## Screening films with (001) faces by ionisation energy

This page tracks a search among 14 films with (001) faces. The goal is an ionisation energy of 7.211 eV, give or take 0.200 eV. Candidates are calculated one by one with HSE06@PBE in GPAW. Structure relaxation was done separately, with r2SCAN. The table below shows the band gap for each candidate. These values come from earlier calculations.

```
candidate	crystal structure	film	band gap (eV)
GeO2(001)	rutile	5.8 Å	4.23
MgSiO3(001)	C2/c	9.8 Å	4.97
SiGeO4(001)	P2_1/c	4.7 Å	6.26
AgBr(001)	rock salt	14.2 Å	2.07
ZrHfO4(001)	P-42_1m	19.3 Å	5.43
MgS(001)	rock salt	7.8 Å	3.84
YN(001)	rock salt	9.7 Å	1.41
CaI2(001)	Pnnm	11.4 Å	4.67
NaH(001)	rock salt	16.8 Å	4.11
PtSnSe(001)	P2_13	9.5 Å	0.94
BeO(001)	P4_2/mnm	8.1 Å	7.07
Pb4TeSe2S(001)	C2/m	14.2 Å	1.64
NbAlO4(001)	C2/m	12.3 Å	5.32
YNbO4(001)	P2/c	10.5 Å	5.56
```

Among films with (001) faces, a larger band gap mostly goes with a higher ionisation energy. This comes from earlier results. It helps us pick the next candidate.

The first candidate is YN(001). Its ionisation energy comes out as 3.896 eV.

The result is below the target. The next candidate should have a larger band gap. We take NbAlO4(001), whose band gap is 5.32 eV, and get 8.115 eV.

A straight line through the last two results puts the target at a band gap of about 4.48 eV. Of the remaining candidates, CaI2(001) comes nearest (4.67 eV). It gives 6.632 eV.

From a linear estimate, the target sits at a band gap of about 4.92 eV. MgSiO3(001) (4.97 eV) is the closest candidate left. We get 7.508 eV.

The band gap range left open by the search is 4.67 eV to 4.97 eV. This range follows from the results so far and the rule used to pick candidates. There are no untried candidates inside it. The search therefore ends here, after four runs. Of the crystals tried, MgSiO3(001) came closest with 7.508 eV.